This section seeks the thickness of a film with (010) faces for which AgAu2Pt3 (Amm2) attains a surface energy of 1.66 J/m², allowing a deviation of 0.01 J/m². The surface energy is calculated with EAM using LAMMPS. Runs were possible at 4.2, 5.5, 6.9 and 8.3 Å only, and the discussion below is confined to these settings.

As a starting point, the calculation at 6.9 Å gives 1.68 J/m². This value is above the target, and a single run does not reveal in which direction the setting should change. A second calculation is therefore made at 5.5 Å, giving 1.69 J/m². Because the direction of the last step was wrong, the following run is placed at 8.3 Å, on the other side, and yields 1.66 J/m². The result agrees with the target of 1.66 J/m² to within the tolerance, so no further runs are required.